### Selection of a crystal by formation energy from crystals that contain nickel

Which of 11 crystals that contain nickel has a formation energy of -0.5869 eV/atom, within 0.0300 eV/atom? We calculated the formation energy with PBE in Quantum ESPRESSO 7.5, one candidate at a time.

The volume per atom of each candidate, known from earlier calculations, is listed in the following table.

| candidate | structure | volume per atom (Å³) |
|---|---|---|
| NiW3 | Fm-3m | 15.00 |
| Co2NiIr | R-3m | 12.19 |
| Zr2HfNi3Sn3 | Imm2 | 19.31 |
| Ni2RuSi6 | P-3m1 | 14.01 |
| Cd2Co3Ni3C2 | P4mm | 11.34 |
| Ni3IrSi3Ge | Pm | 13.25 |
| NiPdGe2 | P2_1/c | 15.26 |
| Ni2Pt4Si3 | Amm2 | 13.64 |
| Fe2Ni5Pt3 | P4/mmm | 12.66 |
| Hf2NiRu | P4/mmm | 16.63 |
| VNi3Si3Ge | Pm | 12.93 |

Among crystals that contain nickel, a larger volume per atom has mostly been found together with a lower formation energy in earlier results, and the selection of candidates was guided accordingly. The search started with NiW3, whose formation energy comes out as 0.2603 eV/atom. With the value above the target, the search moved to Zr2HfNi3Sn3, a crystal with a larger volume per atom (19.31 Å³), which gives -0.6663 eV/atom. To raise the result, we selected a crystal with a smaller volume per atom: Hf2NiRu, at 16.63 Å³. Its calculation yields -0.5784 eV/atom. The result lies within the tolerance, and this crystal is therefore the one sought.